Here 8 crystals of space group P4/mmm that contain fluorine are searched for a band gap of 0.9 eV, within 0.1 eV. PBEsol runs in SIESTA take them one after another.

The formation energy of every candidate is known from earlier calculations and listed below.

| candidate | formation energy (eV/atom) |
|---|---|
| RbKZn2F6 | −2.713 |
| InHF2 | −1.585 |
| K2PdF4 | −2.296 |
| Nb4TlO5F | −2.283 |
| BiHF2 | −1.356 |
| TaNbS2F4 | −2.126 |
| RbKCd2F6 | −2.551 |
| RbKHg2F6 | −2.140 |

In earlier results on crystals of space group P4/mmm that contain fluorine, formation energies and band gaps mostly move in opposite directions: a higher formation energy, a smaller band gap. That guides the choice.

The first candidate is RbKCd2F6. Its band gap comes out as 3.1 eV. Above target, so RbKHg2F6 is chosen for its higher formation energy of −2.140 eV/atom. It yields 0.9 eV. The search ends here, after two runs. This crystal is the one sought.